# Search over the biaxial strain in the (001) plane for a desired density of Si3GeO8 (C2)

For Si3GeO8 (C2), the aim is a density of 2.86 g/cm³ within 0.01 g/cm³. The biaxial strain in the (001) plane is varied, and each setting is calculated with rigid-ion Morse in LAMMPS. We were able to run the calculations at -2, -1, 0, +1 and +2 %, and at no other settings.

The initial setting is 0 %, and it gives 2.72 g/cm³. Because stretching a crystal usually lowers its density, a result that is too low tells us which side of the range to try next. We therefore choose -1 % and obtain 2.80 g/cm³.

Based on a linear estimate through the last two runs, the target should lie at about -1.8 %. At -2 %, the nearest available setting, the result is 2.86 g/cm³. This lies within the tolerance, which completes the search.